Which of these 16 crystals that contain scandium has a mean nearest-neighbour distance of 2.1892 Å, give or take 0.0300 Å? We go through them one by one, computing the mean nearest-neighbour distance with PET-OMAD-S in UPET 0.3.1.

For every candidate the mean atomic mass is already known, and here it is:

| candidate | mean atomic mass (u) |
|---|---|
| CsScSe2 (R-3m) | 83.95 |
| ScVSiGe (Pm) | 49.15 |
| Sc2GeTe2Se2 (C2) | 82.24 |
| ScInN2 (Cmmm) | 46.95 |
| Sc3Ta3Ga2N2 (Amm2) | 84.52 |
| ScZn2CuSe4 (I-42m) | 69.39 |
| YScAl2P4 (R-3m) | 38.97 |
| ScTaC2 (Imma) | 62.48 |
| ScNbCS (R3m) | 45.48 |
| Sc4SbP3 (Pm-3m) | 49.31 |
| Sc3InN4 (P2/c) | 38.21 |
| YScIn2N4 (Pm) | 52.44 |
| Sc4Sb3P (Pm-3m) | 72.01 |
| ScAlInN3 (P-3m1) | 38.13 |
| Sc2PdPt (Heusler) | 97.85 |
| Sc2InN3 (C2/m) | 41.13 |

Among earlier results for crystals that contain scandium, those with a higher mean atomic mass mostly have a larger mean nearest-neighbour distance, so that is what guides the choice here.

We start with Sc4SbP3, and its mean nearest-neighbour distance comes out as 2.7045 Å. The value lies above the target. A crystal with a lower mean atomic mass should help, so ScAlInN3 (38.13 u) is next, giving 2.1743 Å. This is the one we wanted, and the search ends after two runs.